Among 13 crystals that contain antimony, which one reaches an effective hole mass of 1.1 mₑ within 0.1 mₑ? WC calculations in FLEUR test one candidate at a time. Before these calculations, the structures had been relaxed with PBE. The band gap of each candidate is known from earlier calculations and is listed below.

| candidate | structure | band gap (eV) |
|---|---|---|
| Pb2SbCl | P3m1 | 0.4 |
| Al2SbP | R3m | 0.3 |
| BaNbSbO6 | P312 | 2.4 |
| ScSbO4 | Cmmm | 1.4 |
| Pb2SbBr | P3m1 | 0.4 |
| Sr4Sb2O | I4/mmm | 1.0 |
| K2CuSb | Cmcm | 1.1 |
| Al4Sb3As | P-43m | 0.7 |
| Li2TaSbO6 | R-3 | 2.9 |
| Al4SbAs3 | P-43m | 0.7 |
| K2LiSb | Cmcm | 0.8 |
| ZrCoSb | half-Heusler | 1.1 |
| ScBiSb2Te4Se2 | Pm | 0.7 |

For crystals that contain antimony, earlier results link a larger band gap to a larger effective hole mass in most cases. The choice of the next candidate follows this trend. The search starts with Li2TaSbO6, which gives 2.2 mₑ. This is too high, so the next candidate has a smaller band gap: ScSbO4, at 1.4 eV. It gives 1.6 mₑ. To lower the result, a crystal with a smaller band gap is taken: K2LiSb (0.8 eV). Its result is 1.5 mₑ. The value is too high. With a smaller band gap of 0.4 eV, Pb2SbCl is next and gives 1.1 mₑ. This is the crystal that was looked for, and the search stops here.